### Strain along [110] under uniaxial stress as a means to set the band gap of PbTe (rock salt)

This section finds the strain along [110] under uniaxial stress at which PbTe (rock salt) has a band gap of 0.597 eV, within 0.020 eV. The runs use optB88-vdW in VASP. These calculations start from structures relaxed with HSE06. The calculations cover only the settings 0, +1.5, +3 and +4.5 %.

At 0 %, the first run gives 0.806 eV. Too high a result at the end of the range leaves only one direction open. The first run gave such a result. The next run therefore uses +1.5 %. It yields 0.702 eV. A straight line through the last two points crosses the target at about +3.0 %. The run at +3 %, the nearest setting, gives 0.590 eV. This lies close enough to the target of 0.597 eV. The search stops after three runs.